I ask which of 10 crystals that contain carbon has a density of 14.2 g/cm³, within 0.4 g/cm³, and calculate the density one candidate at a time with LDA in GPAW. The following table lists the mean atomic mass of all candidates, which is known beforehand.

\begin{tabular}{lr}
\hline
candidate & mean atomic mass (u) \\
\hline
WMoSiC (P3m1) & 80 \\
WC (P6\_3mc) & 98 \\
Sc2CS (R3m) & 33 \\
HfTaC (P3m1) & 124 \\
HfSiC2 (P6\_3mc) & 58 \\
Si3SnC4 (P-43m) & 31 \\
TaNbC2 (P-3m1) & 74 \\
SiSn2C (P-4m2) & 69 \\
Ge6SnC (P3m1) & 71 \\
HfTaC2 (P-3m1) & 96 \\
\hline
\end{tabular}

I guide the selection by a trend seen in earlier results for crystals that contain carbon: a higher mean atomic mass mostly comes with a higher density.

The first candidate is Ge6SnC, for which I obtain 5.6 g/cm³. The result falls short of the target. I therefore choose HfTaC, whose mean atomic mass is higher at 124 u, and obtain 14.4 g/cm³. The value agrees with 14.2 g/cm³ within the tolerance, so this crystal is the answer to the search.